This section searches 9 barium-doped crystals for one with a change in volume per atom of 1.952 %, within 0.100 %, calculating one candidate at a time with SevenNet-0 in SevenNet 0.13.0. Earlier calculations give the following values of distance to the site's neighbours for the candidates.

| candidate | crystal structure | defect | mean distance to neighbours (Å) |
|---|---|---|---|
| LaMnSi2 | Cmcm | Ba-doped, −1% biaxial strain in the (010) plane, cell of 32 atoms | 3.282 |
| SrCd2As2 | P-3m1 | Ba-doped, cell of 30 atoms | 3.291 |
| CsCdF3 | cubic perovskite | Ba-doped, cell of 40 atoms | 3.003 |
| SrAu2O4 | I4_1/a | Ba-doped, cell of 28 atoms | 2.777 |
| CsCl | rock salt | Ba-doped, cell of 32 atoms | 3.092 |
| KMgP | P4/nmm | Ba-doped, cell of 24 atoms | 3.615 |
| K4HgP2 | R-3m | Ba-doped, cell of 28 atoms | 3.695 |
| YTaO4 | C2/c | Ba-doped, cell of 24 atoms | 2.643 |
| Cs2ClF | R-3m | Ba-doped, −1.2% biaxial strain in the (0001) plane, cell of 28 atoms | 2.873 |

In earlier results for barium-doped crystals, those with a larger distance to the site's neighbours were mostly the ones with a smaller change in volume per atom. This is used to pick the next candidate. The search begins with Ba-doped Cs2ClF, which gives -0.939 %. Since the result is too low, the next candidate has a smaller distance to the site's neighbours. Ba-doped YTaO4, with 2.643 Å, gives 7.219 %. A straight line through the last two results puts the target at a distance to the site's neighbours of about 2.791 Å. Of the candidates left, Ba-doped SrAu2O4 comes nearest (2.777 Å), and it gives 2.368 %. Search outcome: the results so far and the rule guiding the search indicate that the wanted crystal should have a distance to the site's neighbours between 2.777 Å and 2.873 Å. None of the untried candidates falls in that range. The closest value found was that of Ba-doped SrAu2O4, at 2.368 %, after three runs.